Suppose we need a crystal with an effective electron mass of 0.514 mₑ, within 0.010 mₑ, from a set of 10 crystals of two elements. Calculations with LAK in VASP are done for one candidate after another. All structures were first relaxed with PBEsol and then used as they were. Earlier calculations provide the band gap of each candidate, and we list these values here.

```json
[
  {"candidate": "SiC (P6_3mc)", "band gap (eV)": 2.79},
  {"candidate": "Si7Ge (R3m)", "band gap (eV)": 1.11},
  {"candidate": "SiGe3 (P-4m2)", "band gap (eV)": 0.93},
  {"candidate": "In5Cl9 (R-3c)", "band gap (eV)": 3.29},
  {"candidate": "Li2Se (antifluorite)", "band gap (eV)": 3.81},
  {"candidate": "AlN (wurtzite)", "band gap (eV)": 5.34},
  {"candidate": "TiO2 (Pbca)", "band gap (eV)": 2.94},
  {"candidate": "Si9Ge (Cm)", "band gap (eV)": 1.13},
  {"candidate": "Li2O (antifluorite)", "band gap (eV)": 5.98},
  {"candidate": "SiGe (R-3m)", "band gap (eV)": 0.96}
]
```

In earlier results for crystals of two elements, the band gap and the effective electron mass mostly rise together, those with a larger band gap having a larger effective electron mass. We follow this trend in choosing.

For SiGe, the first candidate, the result is 0.284 mₑ. Since the result is too low, we move to SiC, whose band gap of 2.79 eV is larger. Its result is 0.425 mₑ. Joining the two most recent results by a straight line, the target should lie at a band gap of roughly 3.95 eV. We therefore try Li2Se (3.81 eV) and obtain 0.379 mₑ. With Li2Se the result moved away from the target, so the band gap does not account for everything. Being below the target, this points to a larger band gap, so we try AlN at 5.34 eV. It yields 0.319 mₑ. The result for AlN moved away from the target, against the rule of thumb, so the band gap is evidently not all that matters. Since the result is too low, we move to Li2O, whose band gap of 5.98 eV is larger. Its result is 0.521 mₑ. This is the crystal we wanted, and the search ended after five runs.